## A target density among crystals that contain strontium

A density of 7.437 g/cm³, within 0.100 g/cm³, is wanted from one of 14 crystals that contain strontium. Calculations with MACE-MPA-0 in MACE test the candidates one after another.

The candidates and their known mean atomic mass are as follows.

| candidate | structure | mean atomic mass (u) |
|---|---|---|
| SrCaHfSnO6 | Pmmm | 52 |
| SrLaAgTeO6 | F-43m | 56 |
| Sr2TiSnO6 | P4/m | 44 |
| SrGaSn | P6_3/mmc | 92 |
| SrCaTi2O6 | Pmm2 | 32 |
| Sr4AlGa3Si4H4 | P3m1 | 44 |
| SrTiAl2O6 | I-42m | 29 |
| Sr2NbRuO6 | P4/mbm | 47 |
| Sr2HfPbO6 | C2/m | 66 |
| SrTiO2 | R3m | 42 |
| Sr3ZrTiO7 | I4mm | 43 |
| BaSr2Sn4PbO12 | P4/mmm | 59 |
| BaSrZrSnO6 | Pmm2 | 53 |
| SrSc2SnO6 | R3 | 39 |

Earlier results on crystals that contain strontium show mean atomic mass and density rising together in most cases. So a higher mean atomic mass points to a higher density.

1. We start with BaSrZrSnO6, which gives 6.008 g/cm³.
2. The value is too low. Next comes BaSr2Sn4PbO12, whose mean atomic mass is higher, at 59 u. It gives 7.009 g/cm³.
3. Assuming a straight line through the last two results, the target lies at a mean atomic mass of about 62 u. We pick Sr2HfPbO6, whose mean atomic mass of 66 u is closest, and get 7.504 g/cm³.

This is the crystal we looked for.